The task: find, among 12 films with (110) faces that contain oxygen, a crystal whose ionisation energy comes within 0.080 eV of 7.843 eV. GPAW computes one candidate after the other with PBE. Earlier work has calculated the band gap for all candidates. The table lists them.

```
candidate      crystal structure                    film  band gap (eV)
Lu2Si2O7(110)               C2/m                  10.7 Å            4.0
SiGeO4(110)               I4_1md                   6.5 Å            2.8
TiSnO4(110)               I4_1md                   9.5 Å            2.1
ZnO(110)             zinc blende                   9.8 Å            1.1
SiO2(110)                      –  12 Å, O at the surface            4.2
VCrO4(110)                I4_1md                   4.6 Å            0.4
Mg2SO(110)                P4/mmm                  14.6 Å            3.0
In2Si2O7(110)               C2/m                  15.7 Å            2.1
Si7S12O2(110)                  –  14 Å, O at the surface            3.1
TaAlO4(110)               I4_1md                   4.6 Å            3.8
NbNO(110)                 I4_1md                   4.2 Å            1.1
TiSiO4(110)               I4_1md                   6.6 Å            2.1
```

In earlier results for films with (110) faces that contain oxygen, candidates whose band gap is larger mostly have an ionisation energy that is higher. This guides which one the search tries.

The first candidate is Lu2Si2O7(110), and its ionisation energy comes out at 6.544 eV. Too low. We turn to SiO2(110), whose band gap is larger at 4.2 eV, and obtain 7.829 eV. That matches the target of 7.843 eV, and the search ends after two runs.